For Zn5TeSe3S (Imm2), the biaxial strain in the (001) plane that gives a strain normal to the plane of 0.85 %, within 0.20 %, is sought here with PBE in VASP. The accessible settings are limited to -1.6, -0.8, +0.8 and +1.6 %, and no intermediate values can be run.

A first run at -1.6 % yields 1.82 %. It is known that a crystal that is stretched in a plane usually gets thinner across it. With the current value too high, the search moves to +0.8 %, and the run returns -0.91 %. The last two runs, joined by a straight line, put the target near -0.75 %. -0.8 % is the closest available setting and gives 0.91 %. This meets the target of 0.85 % within the tolerance, and no further runs are needed after three runs.